### Share of Cu replaced by Ag as a handle on the mean nearest-neighbour distance of CdCu2 (P6_3/mmc)

Here's the question: at which share of Cu replaced by Ag does the mean nearest-neighbour distance of CdCu2 (P6_3/mmc) reach 2.640 Å, to within 0.003 Å? We answer it with PBE calculations in VASP. Our options for the calculation are 0, 12.5, 50, 87.5 and 100 %. Any answer has to be one of these.

The first run, at 100 %, gives 2.880 Å. Look at where we started: an end of the range, and the value was already too high. Only one direction is left, so we go to 50 %, which gives 2.709 Å. Put a straight line through the last two results and it crosses the target around 30 %. The closest setting on offer is 12.5 %, which gives 2.639 Å. Here the result is inside the tolerance, and the search is done after three runs.